The exercise asked at which pressure the lattice parameter c of Rh5B4 (P6_3/mmc) reached 20.2820 Å, within 0.0200 Å. Calculations with PET-OMat-S in UPET were used to answer it. Calculations were limited to the settings 0, 2, 4 and 6 GPa.

We began at 0 GPa and obtained 20.3326 Å.

The result so far was too high. Since pressure usually shortens the lattice parameters, the next run used 2 GPa, which gave 20.2302 Å.

The search stopped at the neighbouring settings 0 GPa and 2 GPa. Their results enclosed the target of 20.2820 Å, yet neither came within the tolerance. Of the two, 0 GPa came closer, giving 20.3326 Å. Interpolating in a straight line gave an estimate of about 1.0 GPa.